The density of KGdTeSe (R3m) is to be brought to 4.92 g/cm³ (tolerance 0.01 g/cm³) by varying the biaxial strain in the (0001) plane. Each run uses PBE in VASP 6.6.1. Settings that can be run are limited to 0, +0.75, +1.5 and +2.25 %.

First run at 0 %: 5.01 g/cm³. The value is too high. Stretching a crystal usually lowers its density, so the search moves to +0.75 %, which gives 4.96 g/cm³. From a linear estimate through the last two points, the target lies at about +1.35 %. The nearest setting available is +1.5 %, which gives 4.92 g/cm³. That meets the target 4.92 g/cm³ within tolerance. Search stopped after three runs.